# Finding the biaxial strain in the (100) plane that gives Cu3Au7 (C2) the density I want

The aim is to locate the biaxial strain in the (100) plane for which the density of Cu3Au7 (C2) comes to 15.94 g/cm³ within 0.03 g/cm³, using SevenNet-l3i5 in SevenNet 0.13.0. Only -3, -1.5, 0, +1.5 and +3 % are available as settings for the runs.

The search begins at -3 %, which gives 16.04 g/cm³. The value so far is too high, and since stretching a crystal usually lowers its density, the next setting to try is -1.5 %, which gives 15.95 g/cm³. That falls within the tolerance, so no further runs are needed.